This page records a search for the share of Pb replaced by Sn that brings the lattice parameter a of LaPb3 (Cu3Au type) to 4.924 Å (tolerance 0.008 Å), using PET-OMat-S as implemented in UPET. Results can be obtained at 0, 33.3, 66.7 and 100 %, but not at intermediate or further settings.

Starting at 66.7 %, the calculation returns 4.871 Å.
Being below the target, the first value does not by itself indicate how to proceed, so 33.3 % is tried next and gives 4.928 Å.
The result is within the tolerance, so no further runs are needed. The search required two runs in total.